## Which of the crystals that contain magnesium has the wanted band gap

There are 10 crystals that contain magnesium to choose from. The target is a band gap of 2.66 eV, with a tolerance of 0.10 eV. The candidates are calculated one after another with mBJ in VASP 6.6.1. The crystal structures had been relaxed with PBEsol before these calculations.

The mean atomic mass does not need to be calculated. The table lists it for every candidate.

| candidate | mean atomic mass (u) |
|---|---|
| Mg3ZnGe2O8 (P-3m1) | 29.40 |
| Mg2CdSnO4 (Imm2) | 42.97 |
| MgZnHgS3 (P3m1) | 64.41 |
| MgGeO3 (Pnma) | 28.99 |
| Mg3ZnHg2O6 (C2) | 52.96 |
| MgZnS2 (P3m1) | 38.45 |
| Mg4Zn3O7 (R3m) | 28.95 |
| MgZn3SeS3 (R3m) | 49.45 |
| Mg2ZnO3 (I4/mmm) | 27.00 |
| MgIn2S4 (spinel) | 54.60 |

Among crystals that contain magnesium, a higher mean atomic mass mostly goes with a smaller band gap. This is known from earlier results. It helps us choose the next candidate.

First, Mg3ZnGe2O8 is calculated. The result is 4.86 eV. Since the value is too high, the search moves to a higher mean atomic mass. The next candidate is MgIn2S4, with 54.60 u. It gives 3.01 eV. From the last two results, a straight line points to a mean atomic mass near 59.37 u. Among those left, MgZnHgS3 has the closest value, 64.41 u. The calculation gives 2.01 eV. After three runs, no matching crystal was found. The search rule and the earlier results set the expected mean atomic mass between 54.60 u and 64.41 u. However, no untried candidate has a mean atomic mass in this interval. The nearest result belongs to MgIn2S4, with a value of 3.01 eV.